Which of 12 crystals of space group P2/m that contain nitrogen has a formation energy of −0.8102 eV/atom, within 0.0600 eV/atom? The formation energy is calculated with r2SCAN in VASP 6.6.1, one candidate at a time.

We start from known values. The mean nearest-neighbour distance of each candidate has been calculated before, and the table shows the results.

```
candidate,mean nearest-neighbour distance (Å)
YSc4BN6,2.1175
ZrHf5N6,2.2418
ScInN2,2.2723
V6CN5,2.0332
Ta2WMoCN,2.1363
LuSc2InN4,2.2796
SrZn2N2,2.0937
YSc4InN6,2.2746
Sc2AlInN4,2.1848
ZrMo3N4,2.1859
YSc4AlN6,2.2202
YSc4GaN6,2.2355
```

Since earlier results for crystals of space group P2/m that contain nitrogen show the formation energy mostly falling as the mean nearest-neighbour distance rises, we choose candidates with this in mind.

1. For the first candidate, YSc4GaN6, we obtain a formation energy of −1.7700 eV/atom.
2. We are below the target, so we move to SrZn2N2, with a smaller mean nearest-neighbour distance of 2.0937 Å. Its result is −0.2191 eV/atom.
3. From a straight line through the last two results we estimate a mean nearest-neighbour distance of 2.1477 Å. The nearest candidate left is Ta2WMoCN, with 2.1363 Å, giving −0.4829 eV/atom.
4. Drawing a straight line through the last two points, we expect the target near a mean nearest-neighbour distance of 2.1892 Å. The closest remaining candidate is ZrMo3N4, at 2.1859 Å, which yields −0.7828 eV/atom.

The result fits the target of −0.8102 eV/atom, so this is the crystal we wanted. In all, the search took four runs.